Goal: a band gap of 0.81 eV for GeSnSeS (Pmc2_1), within 0.03 eV, by adjusting the thickness of a film with (110) faces. All runs use PBEsol in GPAW 26.7.0. The available settings are 5.8, 8.8, 11.7 and 14.6 Å. I cannot run the calculation at any other value.

Starting at 8.8 Å, I get 0.94 eV. This is too high. To learn which way to move, I run a second point at 14.6 Å, which gives 0.72 eV. The results at 8.8 Å and 14.6 Å bracket the target. A run at 11.7 Å, in between, gives 0.80 eV. That is within the tolerance, so the search stops here.